### Determination of the biaxial strain in the (001) plane at which Na3AlSeC (Ima2) reaches a specified volume per atom

This entry records the search for the biaxial strain in the (001) plane at which the volume per atom of Na3AlSeC (Ima2) reaches 19.50 Å³, within 0.04 Å³. Each run is a PBEsol calculation performed in GPAW. Calculations are available only at the following settings: -2, -1, 0, +1 and +2 %.

A first calculation at +1 % returns 20.17 Å³. So far the result is too high. It is known that stretching a crystal usually gives it more volume. The search therefore moves to 0 %, which yields 19.95 Å³.

From the last two runs, a linear estimate puts the target at about -2.0 %. Of the settings available, -2 % lies closest, and there the result is 19.51 Å³. This is close enough to the target of 19.50 Å³ to satisfy the tolerance. The search therefore ends, having required three runs.